We have 8 films with (11-20) faces. We want one whose electron affinity is 1.8 eV, give or take 0.1 eV. The electron affinity comes from PW91 calculations in GPAW 26.7.0, one crystal after another. The atomic positions and cells were first relaxed with PBEsol. Each candidate's band gap has been calculated before. The values are listed below.

| candidate | crystal structure | film | band gap (eV) |
|---|---|---|---|
| InN(11-20) | wurtzite | 3.5 Å | 1.25 |
| ZnCdHgSe3(11-20) | P3m1 | 10.5 Å | 1.02 |
| AlInP2(11-20) | P3m1 | 18.0 Å | 1.31 |
| GaInAsP(11-20) | P3m1 | 6.1 Å | 1.05 |
| ZnHgSe2(11-20) | P3m1 | 8.3 Å | 1.29 |
| Li2HCl(11-20) | R-3m | 15.0 Å | 3.73 |
| BeO(11-20) | wurtzite | 13.5 Å | 6.03 |
| InCuO2(11-20) | R3m | 3.4 Å | 0.86 |

For films with (11-20) faces, a larger band gap mostly means a smaller electron affinity. We use this to choose the next candidate. We start with InN(11-20). The result is 4.3 eV. The result is above the target. Next: a crystal with a larger band gap, namely BeO(11-20) (6.03 eV). Result: 1.4 eV. Below the target. Next candidate: Li2HCl(11-20), with a smaller band gap of 3.73 eV. Result: 1.8 eV. The result is within the tolerance of the target. We have found the crystal.